We search 10 films with (11-20) faces for one with an electron affinity of 4.5 eV to within 0.1 eV. Candidates are calculated one after another using LDA in VASP. The crystal structures had been relaxed with PBE before these calculations. Values of the band gap are already available for all candidates from earlier calculations and are summarized in the following table.

```
candidate        crystal structure    film  band gap (eV)
Al2AsP(11-20)                  R3m   4.0 Å          2.038
GaAlN2(11-20)                 P3m1   9.5 Å          2.173
ZnCdTeSe(11-20)                R3m  19.7 Å          0.841
Cd3SeS2(11-20)                P3m1   6.4 Å          1.506
Bi(11-20)                     R-3m   6.9 Å          0.151
BeSnAs2(11-20)                 R3m   8.0 Å          0.333
GaInSbAs(11-20)               P3m1   8.7 Å          0.829
AlGaSbAs(11-20)               P3m1   6.3 Å          0.509
ScAlO3(11-20)                  R3c   7.6 Å          3.620
NaYO2(11-20)                  R-3m   5.1 Å          1.881
```

In films with (11-20) faces, as earlier results show, those with a larger band gap mostly have a smaller electron affinity. The search is directed accordingly. Starting with ScAlO3(11-20), we obtain an electron affinity of 3.3 eV. The value falls short of the target, so we turn to a smaller band gap and calculate Al2AsP(11-20) (2.038 eV), which yields 4.0 eV. From the last two results, a linear estimate suggests a band gap of about 0.908 eV. We therefore calculate ZnCdTeSe(11-20), whose band gap of 0.841 eV is the closest left, and obtain 4.8 eV. A linear estimate from the last two results places the target near a band gap of 1.290 eV. The closest remaining candidate is Cd3SeS2(11-20) (1.506 eV), which yields 4.5 eV. With this result, the crystal sought has been found, after four runs in total.